Finding the thickness of a film with (10-10) faces at which Ru (hcp) reaches a target density of states near the Fermi level

We look for the thickness of a film with (10-10) faces that brings the density of states near the Fermi level of Ru (hcp) to 1.25 states/eV per atom (tolerance 0.01 states/eV per atom), using PBEsol in VASP. All structures were relaxed with LDA before these calculations. Runs are possible only at 4.6, 7, 9.3 and 11.6 Å.

A run at 11.6 Å opens the search with 1.12 states/eV per atom.

The opening run takes an extreme setting. Its value comes out too low, so only the settings on one side stay in play. Next is 9.3 Å, which gives 1.24 states/eV per atom. That is within the tolerance. The search ends after two runs.